Finding the biaxial strain in the (0001) plane that gives SiC (R3m) its wanted effective hole mass

This search targets an effective hole mass of 0.530 mₑ, within 0.005 mₑ, for SiC (R3m). The variable is the biaxial strain in the (0001) plane, and PBEsol calculations in VASP supply each value. We restrict the runs to -1.2, 0, +1.2 and +2.4 %, and no intermediate settings are computed.

Starting at 0 %, we find 0.616 mₑ.
The value lies above the target. One run alone does not reveal the direction, so we try +1.2 % next and obtain 0.529 mₑ.
This meets the target of 0.530 mₑ within the tolerance, so no further runs are needed.
Interpolation between the runs puts exactly 0.530 mₑ at about +1.19 %.